Which strain along [010] under uniaxial stress puts the minimum direct gap of Li5PS4Cl2 (Amm2) at 2.601 eV, allowing 0.009 eV either way? Runs with PBEsol in VASP 6.6.1 provide the answer. Runs were possible at a fixed set of values, namely -4.5, -3, -1.5 and 0 %.

A first run at 0 % returns 2.714 eV. The first run sat at one end of the range of settings, and its result came out too high. That leaves settings on one side only. The next run, at -1.5 %, gives 2.658 eV. A straight line through the last two runs reaches the target at about -3.0 %. The nearest available setting is -3 %, which gives 2.600 eV. That is within the tolerance, so the search ends here.